**Which of the crystals of space group I-4m2 that contain tin has the required band gap**

This search covers 8 crystals of space group I-4m2 that contain tin. The goal is a band gap of 0.499 eV within 0.100 eV, and candidates are calculated one after another using r2SCAN in GPAW. Before these calculations, all structures had been relaxed with PBE.

We already have the mean atomic mass for all candidates, as listed here.

| candidate | mean atomic mass (u) |
|---|---|
| TiSnO4 | 38.4 |
| HfSi2SnO8 | 40.1 |
| TiSnS4 | 49.1 |
| LaFePtSn2 | 125.5 |
| Si2Sn | 58.3 |
| TiSnSe4 | 80.4 |
| GeSn3C2 | 75.5 |
| GeSnO4 | 42.6 |

Among crystals of space group I-4m2 that contain tin, a higher mean atomic mass has mostly gone with a smaller band gap in earlier results, and this guides which candidate to try next.

1. The calculation for GeSn3C2, our first candidate, returns 0.000 eV.
2. Too low. We move to a crystal with a lower mean atomic mass, namely Si2Sn (58.3 u), which gives 0.438 eV.

This crystal falls within the tolerance of the target, so the search ends with it.